Among 11 point defects in crystals that contain strontium, one with a substitution energy of 5.66 eV, within 0.30 eV, is sought. Each candidate gets a separate PBEsol calculation in the unnamed plane-wave code.

From earlier calculations, the candidates have the following changes in volume per atom:

| candidate | crystal structure | defect | change in volume (%) |
|---|---|---|---|
| SrCd2AsP | P4mm | Ga-doped, cell of 30 atoms | -0.534 |
| SrSiO3 | cubic perovskite | S-doped, cell of 40 atoms | 8.045 |
| Sr2NbAlO6 | Fm-3m | Zn-doped, cell of 40 atoms | 1.327 |
| Sr6TaO8 | Fm-3m | Ca-doped, cell of 30 atoms | -1.496 |
| Sr3SiO | Pnma | Sn-doped, cell of 40 atoms | 0.772 |
| Sr2CrClO4 | Pbcm | Br-doped, cell of 32 atoms | 0.048 |
| SrCl2 | fluorite | Lu-doped, cell of 48 atoms | -1.347 |
| SrTiGeO5 | P2_1/c | Ga-doped, cell of 32 atoms | 1.131 |
| Sr2RuSnO6 | I4/m | V-doped, cell of 40 atoms | -0.810 |
| SrCuAs | P6_3/mmc | Pb-doped, cell of 24 atoms | 4.862 |
| SrTa2O6 | P4/mmm | Nb-doped, cell of 36 atoms | 0.002 |

Earlier results for point defects in crystals that contain strontium show that a larger change in volume per atom mostly goes with a higher substitution energy. This guides the choice. Candidate one is Nb-doped SrTa2O6, at 0.72 eV. A larger change in volume per atom should raise the result, so Pb-doped SrCuAs (4.862 %) follows and gives 1.69 eV. Since the result lies below the target, S-doped SrSiO3 comes next, with a larger change in volume per atom of 8.045 %. Its value is 5.65 eV. This crystal fits the target, and no further candidates are needed.